Problem: find one of 17 crystals that contain tantalum with a maximum zone-centre phonon frequency without LO shift of 857 cm⁻¹, allowing 20 cm⁻¹. Calculations use MACE-MPA-0 in MACE 0.3.16, one candidate at a time. From earlier calculations, the candidates have the following mean nearest-neighbour distance:

| candidate | mean nearest-neighbour distance (Å) |
|---|---|
| MgTa2O6 (C2/m) | 1.9045 |
| TaAlW4Mo2 (P4/mmm) | 2.7487 |
| TiTaMoC3 (P3m1) | 2.1814 |
| Ta2AuPd (Pmmm) | 2.7993 |
| Ta6RhIr (Pm-3) | 2.6406 |
| Hf2TaC2N (P-3m1) | 2.2619 |
| TaAg3 (Cu3Au type) | 2.9500 |
| TaNbSe5 (Cm) | 2.4242 |
| LaTaCoAu (Amm2) | 2.6450 |
| Ta2W2C3N (Fmm2) | 2.1944 |
| ScTaFe (Fmmm) | 2.6221 |
| Ta2NbV2CrC4 (Pm) | 2.0652 |
| TaNb4CN4 (P3m1) | 2.2279 |
| Ti2TaNbO8 (C222) | 1.9879 |
| Hf2Ta3N5 (Amm2) | 2.2374 |
| ZrHf2TaN4 (P3m1) | 2.2438 |
| Ta2AlGa (Cmmm) | 2.8133 |

For crystals that contain tantalum, earlier results indicate that the maximum zone-centre phonon frequency without LO shift is mostly lower where the mean nearest-neighbour distance is larger. The choice of candidates follows this trend. The first candidate is TaNb4CN4. Its maximum zone-centre phonon frequency without LO shift comes out as 545 cm⁻¹. This is too low, so a crystal with a smaller mean nearest-neighbour distance is tried next: MgTa2O6, whose mean nearest-neighbour distance is 1.9045 Å. It gives 847 cm⁻¹. This crystal is the one sought, and the search ends.